To find which of 12 crystals of two elements came to a band gap of 2.9 eV, within 0.4 eV, candidates were calculated singly in VASP 6.6.1 with G0W0@r2SCAN. The crystal structures had been relaxed with HSE06+D3 before these calculations. Each candidate's mean atomic mass had been known before the search and is given here.

| candidate | structure | mean atomic mass (u) |
|---|---|---|
| CO2 | rutile | 14.7 |
| GeCl3 | R-3 | 44.7 |
| AuCl3 | P2_1/c | 75.8 |
| HgI | I4/mmm | 163.7 |
| Se2C | Pa-3 | 56.7 |
| Se2C | Cmce | 56.7 |
| InSe | R-3m | 96.9 |
| SbS2 | C2/m | 62.0 |
| Bi2Te3 | R3m | 160.2 |
| Se2C | P4_2/mnm | 56.7 |
| InSe | R3m | 96.9 |
| CF4 | C2/c | 17.6 |

Among crystals of two elements, a higher mean atomic mass had mostly gone with a smaller band gap in earlier results. The choice was guided by this.

The first candidate was CF4, whose band gap came out as 14.6 eV. The result was too high, so a crystal with a higher mean atomic mass was taken next: HgI, whose mean atomic mass is 163.7 u. It gave 3.0 eV. With this result the crystal sought was found, and no further candidates were calculated.